This part concerns SeS2 (C2). Using PBE+D3(BJ) calculations in CP2K, I search for the biaxial strain in the (010) plane at which its volume per atom is 22.9 Å³, give or take 0.1 Å³. My runs are restricted to -2, -1, 0, +1 and +2 %.

I started at 0 %, which gives 23.2 Å³. The value so far was too high. Since stretching a crystal usually gives it more volume, I moved to -1 %, on the side this points to, and obtained 23.1 Å³. Drawing a straight line through the last two results, I estimate the target at roughly -3.0 %. I ran the closest available setting, -2 %, and got 22.9 Å³. With that, the target of 22.9 Å³ is met within the tolerance, after three runs in total.